Picking one of the films with (010) faces by its density of states near the Fermi level

Here we ask which of 11 films with (010) faces comes within 0.020 states/eV per atom of a density of states near the Fermi level of 0.300 states/eV per atom. Calculations with PBEsol in GPAW are run for one candidate after another.

For each candidate, the mean nearest-neighbour distance is already known from earlier calculations. The values are collected in the following table.

```
candidate,crystal structure,film,mean nearest-neighbour distance (Å)
FeNiB2(010),P2_1/m,9.0 Å,1.926
TaAgW3(010),Cm,6.8 Å,2.665
ReW3(010),Immm,4.4 Å,2.561
Mo2Si3Ge(010),Amm2,9.1 Å,2.543
TiMoSi2(010),P-6m2,8.8 Å,2.504
TaNb(010),Cmmm,11.6 Å,2.775
Co2AsP(010),Pmn2_1,10.4 Å,2.238
TiVSi4(010),Amm2,5.2 Å,2.470
Zr2Hf3C5(010),Immm,6.9 Å,2.266
TiNbO4(010),Cmmm,13.5 Å,1.943
NbWSi3Ge(010),Amm2,4.6 Å,2.531
```

We can use what earlier results tell us about films with (010) faces. In these, the ones with a larger mean nearest-neighbour distance mostly also have a higher density of states near the Fermi level, and this steers the search. The search opens with Zr2Hf3C5(010), whose calculated density of states near the Fermi level is 0.164 states/eV per atom. The result is below the target. We therefore move to a larger mean nearest-neighbour distance and try TiMoSi2(010) (2.504 Å), which gives 0.831 states/eV per atom. Too high. The next candidate should have a smaller mean nearest-neighbour distance, so we pick TiVSi4(010), with 2.470 Å, and get 0.739 states/eV per atom. So the search ends without a match. Going by the results so far and the rule that guided the search, the crystal we want should have a mean nearest-neighbour distance between 2.266 Å and 2.470 Å, but none of the untried candidates falls in that range. The closest result was that of Zr2Hf3C5(010), at 0.164 states/eV per atom.